## Matching a wanted bulk modulus within crystals that contain indium

Among 14 crystals that contain indium, one is sought whose bulk modulus is 190 GPa within 6 GPa. Calculations with MACE-MPA-0 in MACE are run on one candidate after another.

Here is the formation energy of each candidate, from earlier calculations.

```
candidate,formation energy (eV/atom)
MgIn2SnO6 (P-6m2),-1.8112
InAgPt6 (P4/mmm),-0.1556
In3Ag3Sb2 (Pmm2),0.0408
ScGaIn6O12 (R3),-1.9793
Li2GaInO4 (C2/m),-1.9498
YIn2N3 (Immm),-0.4294
In2Ni3Ag (P-6m2),-0.0474
Hf2InFe4As (R-3m),-0.1062
GaIn2Te3 (Immm),-0.2947
LuIn2BiO6 (P-3m1),-2.1255
Ga2InC2 (I4/mmm),0.8694
Sc5InN6 (Cmmm),-1.5807
ScGa3In4N8 (Pm),-0.3386
In2CO (P-6m2),-0.0719
```

Among crystals that contain indium, a higher formation energy has mostly gone with a lower bulk modulus in earlier results. That guides the choice here.

For YIn2N3, the first candidate, the calculation gives 153 GPa. The result is too low. We move to Sc5InN6, whose formation energy is lower at -1.5807 eV/atom, and get 187 GPa. That matches 190 GPa within the tolerance, so this is our crystal.